At what pressure is the volume per atom of HfSn3O8 (I-42m) equal to 11.15 Å³, within 0.03 Å³? We settle this with PBEsol calculations in VASP 6.6.1. In this set of calculations, runs are possible at 0, 2.5, 5, 7.5 and 10 GPa and nowhere in between.

We start at 5 GPa and get 11.01 Å³.

The current value is too low. From physics, pressure lowers the volume per atom, so the search moves on to 2.5 GPa. The result is 11.15 Å³. That is within the tolerance, so the search ends here after two runs.